Sought here is the pressure at which NaSbF6 (Fm-3m) attains a minimum direct gap of 7.0 eV, within 0.1 eV, as calculated with r2SCAN in GPAW. Only the following settings are available for the runs: 0, 2.5, 5 and 10 GPa.

The search begins at 2.5 GPa, which gives 6.6 eV.

One run leaves the direction open, and the value is too low. The second run, at 10 GPa, gives 7.0 eV. With this, the search is complete after two runs.